The effective electron mass across crystals of four elements and the search for a chosen value

This section seeks, among 9 crystals of four elements, a crystal whose effective electron mass equals 0.171 mₑ to within 0.020 mₑ, with each candidate calculated in turn using PBEsol as implemented in Quantum ESPRESSO 7.5. As a starting point, the table below collects the minimum direct gap of each candidate, as obtained in earlier calculations.

| candidate | minimum direct gap (eV) |
|---|---|
| ZrPbSeO2 (P4/mmm) | 1.01 |
| ZrHfSi2O8 (Immm) | 1.61 |
| ZnCdSn2O6 (R3) | 1.32 |
| K2HgCl2F2 (I4/mmm) | 3.30 |
| SrPb3Se2S2 (R-3m) | 0.69 |
| Zn2HgSeS2 (Imm2) | 0.51 |
| ScIn3Cd2O8 (R-3m) | 1.50 |
| AlIn2B3N6 (P31m) | 1.94 |
| Cs2ZnCdO3 (Pc) | 0.99 |

For crystals of four elements, earlier results indicate that a larger minimum direct gap mostly comes with a larger effective electron mass. This relation is used to direct the search.

For the first candidate, Zn2HgSeS2, the result is 0.077 mₑ.

Because the value is below the target, Cs2ZnCdO3 is tried next, since its minimum direct gap of 0.99 eV is larger. It returns 0.196 mₑ.

Because the value exceeds the target, SrPb3Se2S2 is tried next, since its minimum direct gap of 0.69 eV is smaller. It returns 0.177 mₑ.

This is accordingly the crystal that the search set out to find.